We look for the biaxial strain in the (001) plane that brings the band gap of CuBC4N4 (P-43m) to 5.47 eV, within 0.01 eV, calculating each setting with HISS in the unnamed plane-wave code. Before these calculations, the structures were relaxed with r2SCAN. The settings available for the runs are -2.4, -1.6, -0.8 and 0 %, and no others.

We start at 0 % and get 5.49 eV.

The value from the first run, made at the extreme setting, is too high. With only one direction left, we take −0.8 % next. The result is 5.47 eV.

That is within the tolerance, and the search ends after two runs.